Searching crystals of space group P6_3mc for a wanted lattice parameter a

The question here is which of 10 crystals of space group P6_3mc reaches a lattice parameter a of 4.0996 Å, give or take 0.0200 Å. We calculated the lattice parameter a one candidate at a time, using rev-vdW-DF2 in Quantum ESPRESSO. The table below lists the mean atomic mass of each candidate, which we already know.

| candidate | mean atomic mass (u) |
|---|---|
| PbS | 120 |
| TiTe2 | 101 |
| BiTeCl | 124 |
| SnTe2 | 125 |
| Ga4TeSe3 | 80 |
| BiSCl | 92 |
| PbCl2 | 93 |
| ZnIn2S4 | 60 |
| Si4GeC3 | 28 |
| GeSn4C3 | 73 |

Our choice was guided by earlier results for crystals of space group P6_3mc, where those with a higher mean atomic mass mostly also have a larger lattice parameter a.

For GeSn4C3, our first candidate, we get a lattice parameter a of 3.7272 Å. The value is below the target, so we picked TiTe2, which has a higher mean atomic mass (101 u). Its result is 3.7511 Å. This is lower than we want, so we went to SnTe2, whose mean atomic mass of 125 u is higher. We get 4.2343 Å. A straight line through the last two results puts the target at a mean atomic mass of about 118 u. Of the candidates left, PbS comes nearest (120 u), and it gives 4.0967 Å. That is close enough, so this is the one.